Target: a band gap of 0.654 eV ± 0.010 eV for Si2PbC3 (Imm2), by adjusting the strain along [010] under uniaxial stress. Calculations: PBE, VASP. The calculations can be run at 0, +0.8, +1.6 and +2.4 % and at no other settings.

The first run, at +1.6 %, gives 0.573 eV.

Too low, but one run alone gives no direction. A second run at +0.8 % gives 0.658 eV.

The result lies within the tolerance, and the search ends after two runs.